**Biaxial strain in the (001) plane needed for a chosen volume per atom in Zr2Ni (I4/mcm)**

At which biaxial strain in the (001) plane does the volume per atom of Zr2Ni (I4/mcm) reach 17.19 Å³, within 0.04 Å³? We answer this with LDA calculations in VASP. We can only run the calculations at -2.4, -1.2, 0, +1.2 and +2.4 %.

We start at -1.2 %. The result is 17.02 Å³. So far the result is too low. We know that stretching a crystal usually gives it more volume. This points to 0 %, which gives 17.21 Å³. The result meets the tolerance. We stop here. For exactly 17.19 Å³, interpolation gives about -0.13 %.